### A search of crystals that contain selenium for a given band gap

Target: a band gap of 1.257 eV, within 0.020 eV, among 8 crystals that contain selenium. Method: B3PW91 in VASP 6.6.1, one candidate per run. The structures used here had been relaxed beforehand with a different method, HSE06. For every candidate, the mean atomic mass is known in advance:

```
candidate   structure  mean atomic mass (u)
Pt8SeS7            P1                116.50
PtSe           P4_2/m                137.03
Pt4Se3S           P-1                131.16
Pt2SeS           P4_2                125.30
Be2Cd3Se4S      I-4m2                 70.32
CdCu2GeSe4        I-4                 78.50
ZnCu2GeSe4        I-4                 72.62
MgCu2GeSe4        I-4                 67.49
```

Among crystals that contain selenium, a higher mean atomic mass has mostly gone together with a smaller band gap in earlier results. The search uses this as a guide.

1. Candidate 1 is ZnCu2GeSe4, giving 1.421 eV.
2. Because the last result exceeds the target, CdCu2GeSe4 is taken next for its higher mean atomic mass of 78.50 u. Its result is 1.257 eV.

This value satisfies the tolerance, and the search among the crystals stops with this one.